Calculations with rev-vdW-DF2 in VASP were used to find the pressure at which the density of AlBAsN (R3m) is 4.10 g/cm³, within 0.01 g/cm³. There are no runs outside 0, 0.5, 1 and 2 GPa, so intermediate settings cannot be checked.

I began at 0.5 GPa and got 4.12 g/cm³. Current result: too high. Pressure raises the density, so the correction points one way, and 0 GPa is the next run. It gives 4.09 g/cm³. That is close enough to 4.10 g/cm³ to be within the tolerance, so no further runs are needed.